Which of 12 crystals of space group I4mm has a degree of spin polarisation near the Fermi level of 8 %, within 2 %? We calculate the degree of spin polarisation near the Fermi level one candidate at a time with PBE in FLEUR. The candidates and their known mean atomic masses:

```
candidate,mean atomic mass (u)
CoNiCu,60.39
NiCuRh,75.05
MnCoPd,73.43
CoNiPd,74.68
SmCuBiO4,69.55
FeCoPd,73.73
SmYCuO4,52.40
Mn2Ag3Pd3,94.09
AlCoNi,48.20
LaSmCuO4,59.54
FeNi3Pt,85.40
CoCuPt,105.85
```

Among crystals of space group I4mm, a higher mean atomic mass mostly goes with a lower degree of spin polarisation near the Fermi level, according to earlier results. This guides our choice of candidates.

A first calculation for NiCuRh yields 33 %.

That is too high, so we take a crystal with a higher mean atomic mass: Mn2Ag3Pd3, with 94.09 u. It gives 8 %.

The search ends with Mn2Ag3Pd3, which gives 8 % and meets the target of 8 %.